**Search of crystals that contain selenium for a wanted volume per atom**

It was to be found which of 12 crystals that contain selenium reaches a volume per atom of 26.57 Å³, within 0.30 Å³. For this, the candidates were calculated one at a time with PBE+D3(BJ), using VASP 6.6.1.

The candidates are listed below together with their mean atomic mass, known from before.

```
candidate          mean atomic mass (u)
Ga8TeSe6S (Cm)                    74.45
GeSnSe2S2 (Pm)                    68.90
InBiSe3 (R3m)                    112.14
Zr2TeSeS2 (Pm)                    75.52
Sb4TeSe3S2 (Pm)                   91.57
Ta2PdSe3S3 (Cm)                   89.05
ZrW3Se4S4 (P-6m2)                 90.57
BiSb5Te6Se3 (Cm)                 121.35
NiSe (P4/nmm)                     68.83
PdPtTe2SeS (Pm)                  111.29
BiSeS (C2/m)                     106.67
Mo4TeSe6S (Pm)                    84.77
```

Earlier results for crystals that contain selenium show that those with a higher mean atomic mass mostly have a larger volume per atom, and this was used to guide the choice of candidates. A value of 22.40 Å³ was obtained for GeSnSe2S2, the first candidate. Too low, so the search moved to a higher mean atomic mass, choosing Ta2PdSe3S3 at 89.05 u. It gave 20.04 Å³. For Ta2PdSe3S3, the result went the wrong way, which shows that the mean atomic mass does not decide everything. The search was continued from there. To bring the result up, InBiSe3 was taken next, as its mean atomic mass of 112.14 u is higher. It gave 26.62 Å³. With this value the target of 26.57 Å³ is reached within the tolerance, and this crystal was taken as the answer after three runs.